This search determines the share of Sb replaced by As that brings the density of Ga2SbP (P-4m2) to 4.843 g/cm³, within 0.010 g/cm³. Calculations use r2SCAN and are performed in the unnamed plane-wave code. Runs are available only at the following settings: 0, 33.3, 66.7 and 100 %.

Run 1, at 0 %: 4.993 g/cm³. First run: boundary setting, value too high. Consequently only one direction is open. The next run, with 33.3 %, returns 4.925 g/cm³. From a linear estimate the target lies at about 73 %. At 66.7 %, the nearest available setting, the value is 4.844 g/cm³. This value lies within the tolerance around the target of 4.843 g/cm³, so the search stops here.